The question here concerns BaCo2AsPO8 (R3): what biaxial strain in the (0001) plane brings its density to 4.795 g/cm³, give or take 0.010 g/cm³? Calculations with PET-OMat-S, carried out in UPET, provide the answer. For this question we are restricted to runs at -3, -2, -1 and 0 %.

We begin at −1 %, where the calculation yields 4.773 g/cm³. The result up to this point is too low. It is known that stretching a crystal usually lowers its density, so the setting has to be shifted accordingly, and with −2 % the calculation gives 4.824 g/cm³. Although the target of 4.795 g/cm³ lies between the results for −2 % and −1 %, which are neighbours among the available settings, neither result is within the tolerance, so no setting meets the requirement. The nearest is −1 %, giving 4.773 g/cm³. Interpolating linearly between the two suggests that the target would be reached at roughly −1.4 %.